Which of the crystals of space group R-3m has the band gap we want

I looked for a crystal with a band gap of 3.3 eV, within 0.2 eV, among 9 crystals of space group R-3m, working through them one at a time with HSE06@PBE in GPAW. Before these calculations, the structures were relaxed with PBEsol.

The mean atomic mass was known beforehand for all candidates, and I have listed it in the table below.

| candidate | mean atomic mass (u) |
|---|---|
| SrCdF4 | 46.00 |
| TlPF6 | 43.67 |
| Sr2BN2Cl | 41.59 |
| LiAlO2 | 16.48 |
| AgBiS2 | 95.24 |
| LiGaO2 | 27.17 |
| K4TaInCl12 | 48.75 |
| Mg6As3P | 40.16 |
| LiInO2 | 38.44 |

Earlier results for crystals of space group R-3m show that those with a higher mean atomic mass mostly have a smaller band gap, and I used this to guide the choice.

To begin with I took TlPF6, which gave 7.1 eV.

Since the result was above the target, I moved to AgBiS2, with a higher mean atomic mass of 95.24 u, and got 1.1 eV.

To bring the value up, the next candidate needed a lower mean atomic mass, so I took K4TaInCl12 (48.75 u), which gave 3.3 eV.

That makes this crystal the one being looked for, and the search stops here.